### CaHfAl2O6 (Imm2): setting the minimum direct gap by strain along [100] under uniaxial stress

We want to know at what strain along [100] under uniaxial stress the minimum direct gap of CaHfAl2O6 (Imm2) comes to 4.03 eV, give or take 0.01 eV. To find out, we run PBEsol in GPAW. Runs can only be done at the following settings: -1.2, 0, +1.2 and +2.4 %.

The first setting is 0 %, which gives 4.08 eV. The value is above the target, but from a single run we cannot tell the direction. A second run at -1.2 % gives 4.12 eV. The linear estimate from the last two runs is about +1.5 %. At +1.2 %, the nearest available setting, we get 4.04 eV. With 4.04 eV at +1.2 %, we are within tolerance, so the search ends here after three runs.